This search concerns CoCu (C2/m): which thickness of a film with (100) faces brings its mean nearest-neighbour distance to 2.502 Å, within 0.001 Å? Each run is a calculation with EAM in LAMMPS. Runs may be made at 4.1, 8.2, 12.3 and 16.5 Å. No other settings are possible.

At 4.1 Å, the first calculation yields 2.484 Å. Since the first run was made at an extreme setting and returned a value that was too low, the search can continue in one direction only. The next run used 8.2 Å and gave 2.490 Å. The last step did not go far enough. Continuing to 16.5 Å gives 2.502 Å. The target is 2.502 Å, and this result falls within the tolerance. The search ends after three runs.